The aim is to identify, from 15 crystals of space group Pm that contain silver, a crystal whose volume per atom equals 13.2 Å³ with a tolerance of 0.4 Å³. Candidates are calculated one after another with PET-OMat-S in UPET 0.3.1.

Each candidate is listed below together with its mean atomic mass, which is known beforehand.

\begin{tabular}{lr}
\hline
candidate & mean atomic mass (u) \\
\hline
AgAuPdSn & 132 \\
CoAg2Sn & 98 \\
CuAg3Pd2Sn2 & 105 \\
CuAg4AuSn4 & 117 \\
Ni4CuAgSn2 & 80 \\
Ag3Au3Sn2 & 144 \\
NiCu2Ag3Sn2 & 93 \\
Ca3Ag2AuSb2P & 90 \\
Ta3AgW4 & 173 \\
NiCuAgSn & 87 \\
Al2NiCu4Ag & 59 \\
NiCuAg4Sn2 & 99 \\
CsK3Ag2Bi2 & 110 \\
NiCu4AgSn2 & 82 \\
NiAg2Sn & 98 \\
\hline
\end{tabular}

In the case of crystals of space group Pm that contain silver, earlier work shows that a higher mean atomic mass is largely associated with a larger volume per atom, and the search is steered accordingly.

For the first candidate, NiCuAg4Sn2, the calculated volume per atom is 17.5 Å³.

With the value too high, a lower mean atomic mass is sought, and NiCu4AgSn2 (82 u) is selected. It returns 15.0 Å³.

A straight line through the last two results places the target at a mean atomic mass of about 70 u. Of the remaining candidates, Ni4CuAgSn2 (80 u) comes closest and gives 14.1 Å³.

The result is above the target, so Al2NiCu4Ag, with a lower mean atomic mass of 59 u, is calculated next and gives 13.0 Å³.

Al2NiCu4Ag meets the target with 13.0 Å³, after four runs.